Here we search for the biaxial strain in the (010) plane that brings the density of Ni2Ir2SiGe3 (Pm) to 11.137 g/cm³, to within 0.010 g/cm³. Each trial is a calculation with LDA in SIESTA. Only -1.5, 0, +1.5 and +3 % are available as settings for the runs, and any answer must be chosen from among them.

To get started, we calculate at +3 % and obtain 11.038 g/cm³.

Because the current value is too low, we need to push it the other way. Here a basic physical fact helps: stretching a crystal usually lowers its density. Following it, we choose +1.5 % and obtain 11.061 g/cm³.

That step helped, though not enough. Going further, to 0 %, we get 11.144 g/cm³.

The result lies within the tolerance, which means the search is finished. Reaching 11.137 g/cm³ took three runs.

Interpolating between the calculated points, we estimate that the value would be exactly 11.137 g/cm³ at roughly +0.13 %.